**Finding the biaxial strain in the (001) plane at which CdGe2SnO7 (C2) reaches a target volume per atom**

At which biaxial strain in the (001) plane does the volume per atom of CdGe2SnO7 (C2) come to 12.62 Å³, within 0.02 Å³? Calculations with r2SCAN+rVV10, run in VASP 6.6.1, are used to settle this. Runs are possible only at the following settings: -2.4, -1.6, -0.8 and 0 %.

The initial run is made at 0 % and returns 12.83 Å³. The value obtained so far is too high. Because stretching a crystal usually gives it more volume, the search moves to -0.8 %, which gives 12.73 Å³. A linear estimate based on the last two runs gives about -1.68 %, and the run at the nearest available setting, -1.6 %, results in 12.63 Å³. The value is close enough to the target, and the workflow ends the search at this point.